Matching a required Debye temperature within a set of crystals that contain nitrogen

Among 14 crystals that contain nitrogen, I look for a Debye temperature of 1584.9 K within 30.0 K. Each candidate is calculated in turn with GFN1-xTB in tblite 0.8.0. Below, the candidates are listed with their mean atomic mass, which is already known.

```
candidate           mean atomic mass (u)
ScIn5N6 (P31m)                      58.6
B5As2N3 (Imm2)                      24.6
B6AsP2N3 (P31m)                     20.3
AlB3PN3 (Cm)                        16.6
In4P3N (P-43m)                      70.8
Si5SnN8 (R-3m)                      26.5
AlGa4As4N (I-4m2)                   62.0
AlGa5As5N (Pm)                      63.7
In6As3P2N (P31m)                    82.5
Al4In4P7N (Cm)                      49.9
Sc2Ga5InN8 (P-42m)                  41.6
AlIn3P3N (P3m1)                     59.8
B6PN5 (P31m)                        13.8
Ti4CN3 (Pm-3m)                      30.7
```

Earlier results for crystals that contain nitrogen show that those with a higher mean atomic mass mostly have a lower Debye temperature. I use this trend to guide the choice of the next candidate.

1. Si5SnN8 is calculated first and gives 945.8 K.
2. The value lies below the target, so I select B6PN5, with a lower mean atomic mass of 13.8 u. I find 1575.5 K.

This crystal matches the target of 1584.9 K within the tolerance, so it is the one I was looking for. The search took two runs.